Our goal is a formation energy of −0.346 eV/atom, within 0.050 eV/atom, among 12 crystals that contain niobium. We run RPA@r2SCAN in VASP on one candidate at a time. Before running these calculations, we relaxed all structures with r2SCAN.

For every candidate, the mean atomic mass is known beforehand and listed here.

| candidate | mean atomic mass (u) |
|---|---|
| TaNb2WC2 (P3m1) | 96 |
| HfNbAlN3 (P3m1) | 57 |
| NbW (Cmmm) | 138 |
| NbPd2 (I4/mmm) | 102 |
| NbGe2 (P6_222) | 79 |
| NbRu4Mo (C2/m) | 99 |
| NbS (NiAs type) | 62 |
| NbGaPt (half-Heusler) | 119 |
| Hf2NbSiC4 (P3m1) | 66 |
| NbGaO4 (I-4m2) | 38 |
| HfNbAlN3 (P-3m1) | 57 |
| HfNbWC3 (P3m1) | 82 |

Earlier results for crystals that contain niobium show that those with a higher mean atomic mass mostly have a higher formation energy. We use this to guide the choice.

The first candidate is NbRu4Mo, and its formation energy comes out as 0.115 eV/atom. Too high. We pick NbGe2, whose mean atomic mass is lower at 79 u, and obtain −0.362 eV/atom. That matches the target within the tolerance, and the search ends with this crystal.